A target volume per atom among crystals that contain gallium

This search goes through 13 crystals that contain gallium to find one with a volume per atom of 18.322 Å³, within 0.800 Å³. Candidates are calculated one by one with vdW-DF3-opt1, using Quantum ESPRESSO 7.5. The table below lists the mean atomic mass of each candidate, which is already known.

```json
[
  {"candidate": "Al2GaAg3Se6", "structure": "C2", "mean atomic mass (u)": 77},
  {"candidate": "Ga4SiGeSe2", "structure": "I-4", "mean atomic mass (u)": 67},
  {"candidate": "GaInAsN", "structure": "Pmc2_1", "mean atomic mass (u)": 68},
  {"candidate": "AlGaBi2", "structure": "I-42d", "mean atomic mass (u)": 129},
  {"candidate": "GaN", "structure": "P4_2/mnm", "mean atomic mass (u)": 42},
  {"candidate": "GaIn6Sb7", "structure": "R3", "mean atomic mass (u)": 115},
  {"candidate": "AlGa3Bi3P", "structure": "Pmm2", "mean atomic mass (u)": 112},
  {"candidate": "AgGaS2", "structure": "R3m", "mean atomic mass (u)": 60},
  {"candidate": "GaInAsP", "structure": "Pmc2_1", "mean atomic mass (u)": 73},
  {"candidate": "ZnGaNO", "structure": "Pmc2_1", "mean atomic mass (u)": 41},
  {"candidate": "Ga2TeSeS", "structure": "Cc", "mean atomic mass (u)": 76},
  {"candidate": "GaN", "structure": "rock salt", "mean atomic mass (u)": 42},
  {"candidate": "ScGaIn2O6", "structure": "P-6m2", "mean atomic mass (u)": 44}
]
```

The choice is guided by earlier results for crystals that contain gallium. In these, the crystals with a higher mean atomic mass mostly also have a larger volume per atom.

The first calculation is for Ga2TeSeS and gives 26.516 Å³. Too high. Following the rule of thumb, we pick ScGaIn2O6, with a lower mean atomic mass of 44 u. The result is 12.209 Å³. Linear estimate: a mean atomic mass of about 58 u. Nearest candidate left: AgGaS2, with 60 u. Result: 18.838 Å³. This matches the target of 18.322 Å³ within the tolerance, so this crystal is the one we are looking for.